For Ba2HfTiO6 (Amm2), the goal is a strain normal to the plane of 1.645 %, with a tolerance of 0.200 %. The setting to vary is the biaxial strain in the (100) plane, and each run is a PET-OMat-S calculation in UPET 0.3.1. The available runs cover -2.4, -1.2, +1.2 and +2.4 % and nothing in between.

We start at -1.2 % and obtain 0.757 %.
The value so far is too low. Since a crystal that is stretched in a plane usually gets thinner across it, the next setting to try is -2.4 %, which gives 1.548 %.
The value meets the target of 1.645 % within the tolerance. The search is complete after two runs.